I wanted to find out which of 10 crystals of space group Pm-3m had a Debye temperature of 274.1 K, within 10.0 K. The candidates were calculated one at a time with PBEsol in the unnamed code. For each candidate, the mean nearest-neighbour distance was known from earlier calculations. The values were as follows.

```
candidate  mean nearest-neighbour distance (Å)
Ti3CdN                                   2.239
Cd8CuPt3                                 2.697
Al3InSe4                                 2.762
Th3ScAs4                                 2.934
SrPb3O4                                  2.582
Sr4TeS3                                  3.079
HfIn3N4                                  2.331
WO                                       2.050
NbO                                      2.096
MgSc3O                                   2.405
```

Earlier results for crystals of space group Pm-3m showed that those with a larger mean nearest-neighbour distance mostly had a lower Debye temperature, and this was used to guide the choice of candidates.

1. The search began with Ti3CdN. Its Debye temperature came out as 513.2 K.
2. The value was too high. The next candidate therefore had a larger mean nearest-neighbour distance: Al3InSe4, with 2.762 Å, which gave 236.9 K.
3. A straight line through the last two results put the target at a mean nearest-neighbour distance of about 2.692 Å. Of the remaining candidates, Cd8CuPt3 came closest, with 2.697 Å, and it gave 134.3 K.
4. Against the rule of thumb, Cd8CuPt3 took the result further from the target. The mean nearest-neighbour distance was clearly not the only thing that counted, and the search went on. To bring the value up, a candidate with a smaller mean nearest-neighbour distance was needed. The choice was MgSc3O, at 2.405 Å, and its result was 566.6 K.
5. The last two results, joined by a straight line, pointed to a mean nearest-neighbour distance of about 2.603 Å. The next candidate was therefore SrPb3O4, with 2.582 Å, and it gave 279.1 K.

Since this was close enough to 274.1 K, this crystal was the one looked for and the search ended after five runs.